The aim is to find, among 9 crystals of space group Cm, one with a Young's modulus of 99.1 GPa (tolerance 4.0 GPa). Each candidate is calculated in turn with MACE-MPA-0 in MACE 0.3.16. The volume per atom of each candidate is known from earlier calculations:

```
candidate     volume per atom (Å³)
NiPd7B4                       12.7
CoNiPd2                       13.4
ZrHfTa2Nb2N6                  11.1
Hf2Ta3C5                      12.3
Ga2B3P3N2                     12.6
ScNbAlGaSb2                   20.0
FePdB                         10.6
YScAlInN4                     12.4
Si5Ge6Pb                      23.0
```

Among crystals of space group Cm, a larger volume per atom has mostly gone with a lower Young's modulus in earlier results, so the search uses that.

I started with ZrHfTa2Nb2N6. Result: 417.3 GPa. Too high, so next a crystal with a larger volume per atom: Si5Ge6Pb (23.0 Å³), which gives 83.7 GPa. The result is too low. ScNbAlGaSb2, whose volume per atom is 20.0 Å³ and so smaller, gives 100.5 GPa. That is close enough to 99.1 GPa to be within the tolerance, so this crystal is the one sought.